We have 10 crystals of three elements, and we want to find one with a band gap of 1.6 eV, within 0.1 eV. The band gap is calculated with PBE in CP2K, one candidate at a time. Before these calculations, the crystal structures had been relaxed with r2SCAN.

The table below lists the mean atomic mass of each candidate, which is already known:

```
candidate     structure  mean atomic mass (u)
HfSiC2             P3m1                 57.65
Cu4SnAs4          P-43m                 74.73
HfSiS4         I4_1/amd                 55.80
CdSnO3              R-3                 55.82
WMoN2              Imm2                 76.95
SrGaCu2            R-3m                 71.11
CdZnS2           P4/mmm                 60.48
LiMgAs     half-Heusler                 35.39
NbMo3N4           P-6m2                 54.60
YTaO4              P2/c                 55.64
```

Earlier calculations on crystals of three elements show a trend that guides our choice: crystals of this kind with a higher mean atomic mass mostly have a smaller band gap. We start with NbMo3N4, whose band gap comes out as 0.0 eV. Since the value is too low, a crystal with a lower mean atomic mass is chosen next. This is LiMgAs, with 35.39 u, and it gives 1.6 eV. This lies close enough to 1.6 eV, so the search ends with this crystal after two runs.